Out of 13 crystals of space group P6/mmm that contain magnesium, we want the one with a volume per atom of 67.1 Å³ within 1.0 Å³. The volume per atom comes from PBE calculations in the unnamed code, done candidate by candidate.

For every candidate we already know the mean atomic mass. It is listed below.

| candidate | mean atomic mass (u) |
|---|---|
| MgS5 | 30.77 |
| BaMg2N2 | 42.79 |
| MgSc2C2 | 27.65 |
| Cs2Mg | 96.71 |
| MgO5 | 17.38 |
| Mg2Ti2O3 | 27.48 |
| Mg7O | 23.27 |
| Mg4Se | 35.24 |
| Y3Mg2I2 | 81.30 |
| Mg3Se4 | 55.54 |
| Mg2Zn3O | 43.46 |
| Mg3Te2 | 65.62 |
| RbMgH2 | 27.95 |

For crystals of space group P6/mmm that contain magnesium, earlier results show a volume per atom that is mostly larger where the mean atomic mass is higher. We let this guide which candidate to try.

First up is Mg2Ti2O3, with a result of 22.0 Å³. The result is below the target. We move to a higher mean atomic mass and pick Cs2Mg (96.71 u), which gives 67.1 Å³. That is close enough to 67.1 Å³, and this crystal is the one we were after.